Search among crystals of space group Pmn2_1 that contain phosphorus for a crystal with a set Debye temperature

Among 8 crystals of space group Pmn2_1 that contain phosphorus, a crystal with a Debye temperature of 494.44 K, within 10.00 K, is sought. Candidates are calculated one after the other with PET-OMat-S in UPET. Earlier calculations provide the mean nearest-neighbour distance of every candidate, as shown below.

| candidate | mean nearest-neighbour distance (Å) |
|---|---|
| RuAsP | 2.3521 |
| Al2AsP | 2.4059 |
| K2Na2PCl | 3.0059 |
| MnCoP2 | 2.2334 |
| IrGeP | 2.3726 |
| Ta2NbCrP4 | 2.4627 |
| Ga2AsP | 2.4095 |
| In2AsP | 2.6042 |

Among crystals of space group Pmn2_1 that contain phosphorus, a larger mean nearest-neighbour distance has mostly been found together with a lower Debye temperature in earlier results. The choice of the next candidate is guided by this.

1. A first calculation was made for K2Na2PCl, giving 208.09 K.
2. Since the result was too low, Ga2AsP was chosen next for its smaller mean nearest-neighbour distance of 2.4095 Å. A value of 361.13 K was obtained.
3. The value is too low. The search moves to a smaller mean nearest-neighbour distance. For MnCoP2, with 2.2334 Å, the result is 599.66 K.
4. A straight line through the last two results puts the target at a mean nearest-neighbour distance of about 2.3111 Å. Of the remaining candidates, RuAsP comes nearest (2.3521 Å), and it gave 498.17 K.

This crystal is therefore taken to be the one sought, and the search is concluded after four runs.